The target is a mean nearest-neighbour distance of 2.1213 Å for Sc2Al2InN5 (Immm), within 0.0008 Å, and the setting to be found is the pressure. All runs use SevenNet-l3i5 in SevenNet. Runs are possible at 0, 1.5, 3, 4.5 and 6 GPa and at no other setting.

Starting at 6 GPa, the calculation gives 2.1140 Å.

So far the result is too low. It is known that pressure usually brings the atoms closer together, and this points to 4.5 GPa as the next setting. That run gives 2.1179 Å.

From the last two runs, a linear estimate places the target near 3.2 GPa. The run at 3 GPa, the nearest available setting, gives 2.1218 Å.

This meets the tolerance, and no further runs are needed.